In this part we want to find which of 13 indium vacancies has a defect formation energy of 8.35 eV, within 0.20 eV. The defect formation energy is calculated for one candidate at a time with PBEsol in Quantum ESPRESSO. Here are the outward shifts of the neighbours of all the candidates, as found in earlier calculations.

| candidate | crystal structure | defect | mean outward shift of neighbours (Å) |
|---|---|---|---|
| InN | I4/mmm | In vacancy, −2.4% biaxial strain in the (001) plane, cell of 31 atoms | 0.1 |
| ScNbInC | P-6m2 | In vacancy (next to 6 In and 6 Sc), cell of 31 atoms | 0.0 |
| GaInN2 | P3m1 | In vacancy (site 2 of 2), cell of 31 atoms | 0.1 |
| In5Sb2As3 | R3m | In vacancy (site 1 of 5), cell of 29 atoms | -0.7 |
| GaIn6As7 | Cm | In vacancy (site 1 of 6), cell of 27 atoms | -0.4 |
| In4As3P | R3m | In vacancy (site 3 of 4), cell of 31 atoms | -0.2 |
| AlIn3O6 | R3 | In vacancy (site 2 of 3), cell of 39 atoms | 0.2 |
| AlGa2InO6 | R3 | In vacancy, cell of 39 atoms | 0.1 |
| ScIn3N4 | P4/mmm | In vacancy (site 2 of 2), −3% biaxial strain in the (001) plane, cell of 31 atoms | 0.1 |
| MgIn2S4 | spinel | In vacancy, cell of 27 atoms | 0.2 |
| YScInN3 | Imm2 | In vacancy, cell of 29 atoms | 0.1 |
| AlIn2PN2 | Cm | In vacancy (site 3 of 4), cell of 35 atoms | -0.2 |
| TaInSe2 | P-6m2 | In vacancy, cell of 35 atoms | 0.0 |

Among indium vacancies, earlier results show that a higher defect formation energy is mostly found where the outward shift of the neighbours is larger. This guided our choice.

We started with the In vacancy in GaIn6As7, which gives 3.15 eV. The result is too low. The In vacancy in AlIn3O6, with an outward shift of the neighbours of 0.2 Å, is a candidate with a larger outward shift of the neighbours, and it gives 8.32 eV. Since this is within the tolerance of the target, we can stop here.